Which of the crystals that contain rhodium has the wanted density

The task is to find, among 12 crystals that contain rhodium, one with a density of 10.9 g/cm³ ± 0.3 g/cm³. Candidates are calculated one by one with PBEsol in GPAW.

For all candidates the mean atomic mass is known in advance.

| candidate | mean atomic mass (u) |
|---|---|
| TiRh2W (P4/mmm) | 109 |
| Al5NiRh2 (Pmm2) | 50 |
| Al3Rh (P4/mmm) | 46 |
| AlNiRh (P3m1) | 63 |
| Pt3Rh (Cu3Au type) | 172 |
| TaAlCoRh (P4mm) | 92 |
| RhSn (P2_13) | 111 |
| Ni2Rh (CdI2 type) | 73 |
| LaYRh2As2 (Imm2) | 97 |
| AlAgRhRu (F-43m) | 85 |
| MnRhGe (P-62m) | 77 |
| AlCuAgRh (F-43m) | 75 |

Among crystals that contain rhodium, those with a higher mean atomic mass mostly have a higher density. Earlier results show this. The search uses it.

The search starts with Al3Rh. The result is 5.1 g/cm³.

Since this falls short of the target, the search moves to a higher mean atomic mass. LaYRh2As2 has 97 u and gives 7.9 g/cm³.

The result is below the target, so a crystal with a higher mean atomic mass comes next. This is RhSn, with 111 u. Its result is 10.9 g/cm³.

This crystal is the one sought. No further candidates need checking.